At which biaxial strain in the (001) plane does the mean nearest-neighbour distance of CoCuTe4 (P2_1/c) reach 2.564 Å, within 0.002 Å? Calculations with PBEsol in GPAW can answer this. Runs were possible at a fixed set of settings only. These were -1.5, 0, +1.5 and +3 %.

We start at +3 %. The result is 2.571 Å.
The current value is too high. Here the physics helps, since stretching a crystal usually moves its atoms apart. The next setting is therefore +1.5 %. It gives 2.564 Å.
The target is reached, and the search ends after two runs.